Which of 13 crystals that contain copper reaches a mean nearest-neighbour distance of 2.271 Å, within 0.020 Å? We compute candidates one by one using PET-MAD-S 1.6 in UPET 0.3.1. Each candidate comes with a known mean atomic mass, as follows:

```
candidate,mean atomic mass (u)
NaCuS (P4/nmm),39.5
Cu3AuPd2Sn6 (R3),109.4
Cs2ScCuI6 (Fm-3m),113.6
In8CuAg3 (C222),108.8
NaInCuS3 (Imm2),49.6
InCuAu2 (Heusler),143.1
CuAg3Sb4S8 (Pm),70.7
Cu3Pt (C2/m),96.4
TiCu4Ir (F-43m),82.4
ScCuS2 (P3m1),43.2
Al2CuPt (P2_1),78.1
AlGaCu6F12 (R-3m),35.3
Cu3SeS2 (P3m1),55.6
```

Earlier results for crystals that contain copper show that those with a higher mean atomic mass mostly have a larger mean nearest-neighbour distance. This guides the choice of candidates.

Starting candidate Cu3AuPd2Sn6. Result: 2.625 Å. We need a lower value and turn to CuAg3Sb4S8, with a lower mean atomic mass of 70.7 u. It returns 2.436 Å. The linear estimate from the last two results points to a mean atomic mass near 36.9 u. The closest remaining candidate is AlGaCu6F12, at 35.3 u. Result: 1.913 Å. We fit a straight line to the last two results and find a mean atomic mass of about 59.5 u. Among the rest, Cu3SeS2 (55.6 u) is nearest. It gives 2.259 Å. This crystal is the one the search looks for, so it stops here.